The density of Ge13Sn (Cm) depends on the biaxial strain in the (010) plane. Target: 5.182 g/cm³, tolerance 0.008 g/cm³. Each run is a GFN1-xTB calculation in tblite 0.8.0. Runs are possible at -3, -2, -1 and 0 % only.

We begin at 0 % and get 5.074 g/cm³. The last result was too low. The next step follows because stretching a crystal usually lowers its density. It is -1 %, which gives 5.130 g/cm³. By a straight line through the last two results, the target lies at about -1.9 %. Closest setting: -2 %. It gives 5.181 g/cm³. This is within the tolerance. The search ends after three runs.